**Which of the single layers has the wanted in-plane Young's modulus**

Question: which of 16 single layers has an in-plane Young's modulus of 115 N/m, within 4 N/m? The in-plane Young's modulus is calculated with SevenNet-l3i5 in SevenNet, one candidate at a time.

The mean nearest-neighbour distance of each candidate is known from earlier calculations and listed below.

```
candidate  mean nearest-neighbour distance (Å)
BN                                      1.4491
NbTe2                                   2.8202
ZrTeSe                                  2.7827
WSeS                                    2.4670
InSe                                    2.6892
TaSbC2                                  2.1001
BeAl2S4                                 2.2522
TiTe2                                   2.7803
Sr5SnO6                                 2.3128
SnO2                                    2.1258
HfSe2                                   2.6877
GaInO2                                  2.0614
BaIBr                                   3.3470
AlN                                     1.8177
TaSe2                                   2.6147
NbS2                                    2.4934
```

For single layers, a larger mean nearest-neighbour distance has mostly gone with a lower in-plane Young's modulus in earlier results, and the choice follows this. The first candidate is NbTe2. Its in-plane Young's modulus comes out as 31 N/m. To raise the result, the next crystal has a smaller mean nearest-neighbour distance: TaSbC2, 2.1001 Å, giving 107 N/m. By a straight line through the last two points, the target lies near a mean nearest-neighbour distance of 2.0243 Å. GaInO2, with 2.0614 Å, comes closest and gives 60 N/m. Here the rule of thumb fails: GaInO2 moved the result away from the target. Mean nearest-neighbour distance is not the whole story. The search goes on. Since the value is too low, the next candidate has a smaller mean nearest-neighbour distance: BN, with 1.4491 Å. Result: 241 N/m. Drawing a straight line through the last two results gives a mean nearest-neighbour distance of about 1.8753 Å. The closest remaining crystal is AlN, at 1.8177 Å, with 114 N/m. This matches the target of 115 N/m, so this crystal is the one sought. The search ends after five runs.